# Screening of crystals that contain phosphorus for a target estimated Vickers hardness

Question: which of 14 crystals that contain phosphorus has an estimated Vickers hardness of 11.1 GPa, within 0.2 GPa? The estimated Vickers hardness is calculated with PET-OMat-S in UPET, one candidate at a time.

Earlier calculations give the following values of the mean nearest-neighbour distance for the candidates.

| candidate | structure | mean nearest-neighbour distance (Å) |
|---|---|---|
| Al2In3P5 | I-4m2 | 2.483 |
| Al6AsP5 | Cm | 2.390 |
| Al4SbAsP2 | Amm2 | 2.447 |
| AlGa3SbAs2P | Cm | 2.474 |
| Al3PN2 | I-4m2 | 2.012 |
| GaIn3Sb2AsP | Pm | 2.600 |
| Ga3B2P5 | R3m | 2.145 |
| In4AsP3 | Cm | 2.593 |
| Ga2InAs2P | Imm2 | 2.454 |
| In4Sb2PN | Pmm2 | 2.571 |
| In4Sb2AsP | Pm | 2.685 |
| In8P3N5 | P3m1 | 2.285 |
| Al4InP4N | R3m | 2.263 |
| Al2Ga3InAs5P | Cm | 2.467 |

The selection uses a trend seen in earlier results for crystals that contain phosphorus: a larger mean nearest-neighbour distance mostly comes with a lower estimated Vickers hardness.

Run 1: In4Sb2AsP, estimated Vickers hardness 3.5 GPa. The value is below the target. The next candidate, Al3PN2, has a smaller mean nearest-neighbour distance (2.012 Å) and gives 11.2 GPa. This meets the target within the tolerance, and the search among the crystals ends here.